Target: a minimum direct gap of 1.651 eV, within 0.010 eV, among 9 films with (10-10) faces that contain arsenic. Candidates are calculated one at a time with PBEsol in GPAW.

Earlier calculations give the following values of mean nearest-neighbour distance for the candidates.

| candidate | crystal structure | film | mean nearest-neighbour distance (Å) |
|---|---|---|---|
| In3Sb2As(10-10) | – | 12 Å, As at the surface | 2.7140 |
| AlAs(10-10) | wurtzite | 6.9 Å | 2.4111 |
| Ga3Sb2As(10-10) | – | 11 Å, As at the surface | 2.5414 |
| K2Sn2AsP(10-10) | – | 7 Å, P at the surface | 2.8014 |
| GaAs(10-10) | wurtzite | 13.9 Å | 2.4384 |
| K2HgAs(10-10) | P6_3/mmc | 9.0 Å | 3.0896 |
| K2Sn2SbAs(10-10) | – | 7 Å, Sb at the surface | 2.9095 |
| AlGa3In2As6(10-10) | P31m | 18.4 Å | 2.4779 |
| Ga6SbAs5(10-10) | P31m | 18.2 Å | 2.4645 |

Guide for the choice: in earlier results on films with (10-10) faces that contain arsenic, those with a larger mean nearest-neighbour distance mostly had a smaller minimum direct gap. First candidate: Ga6SbAs5(10-10). Its minimum direct gap is 0.702 eV. The value is too low. AlAs(10-10), with a smaller mean nearest-neighbour distance of 2.4111 Å, comes next and gives 1.655 eV. With a target of 1.651 eV, this crystal meets the criterion, and no further crystals are needed.